The biaxial strain in the (001) plane that gives Zn3Hg2Te5 (I-4m2) a chosen density

For Zn3Hg2Te5 (I-4m2), the density depends on biaxial strain in the (001) plane. The aim is a value of 6.577 g/cm³, within 0.020 g/cm³. The calculations are done with Stillinger-Weber in LAMMPS 22 Jul 2025. The settings at which a calculation may be performed are restricted to -3, -1.5, 0, +1.5 and +3 %.

The first run is at 0 %. It gives 6.745 g/cm³.

So far the result was too high. It is known that stretching a crystal usually lowers its density. That pointed to +3 % as the next setting. The run gave 6.586 g/cm³.

This is within the tolerance. The search ends here.